**Locating the biaxial strain in the (001) plane that yields a desired minimum direct gap for CdGe2SnO7 (C2)**

Using GPAW with PBEsol, we search for the biaxial strain in the (001) plane that brings the minimum direct gap of CdGe2SnO7 (C2) to 2.01 eV within 0.01 eV. Calculations are available only at -2.4, -1.6, -0.8 and 0 %.

The search begins at 0 %, with a result of 1.93 eV.

The opening run at the edge of the range produced a value that is too low. With one side excluded, the search continues at -1.6 %, which yields 2.01 eV. This value falls inside the tolerance, which concludes the search.